### Biaxial strain in the (110) plane as a control on the maximum zone-centre phonon frequency without LO shift of AlBP2 (P-4m2)

Calculations with PBEsol in GPAW 26.7.0 are used to determine the biaxial strain in the (110) plane at which AlBP2 (P-4m2) has a maximum zone-centre phonon frequency without LO shift of 674.9 cm⁻¹, to within 0.7 cm⁻¹. Calculations are available only at the following settings: -2.25, -1.5, -0.75 and 0 %.

Starting at 0 %, the result is 666.3 cm⁻¹. With the extreme setting already giving too low a value, the search can only proceed in one direction. The next run therefore uses -0.75 %, and the value it gives is 670.9 cm⁻¹. A linear estimate from the last two results places the target near -1.40 %. We therefore run at -1.5 %, the closest available setting, and obtain 675.2 cm⁻¹. That result is close enough to the target, so no further runs are needed. In total the search took three runs.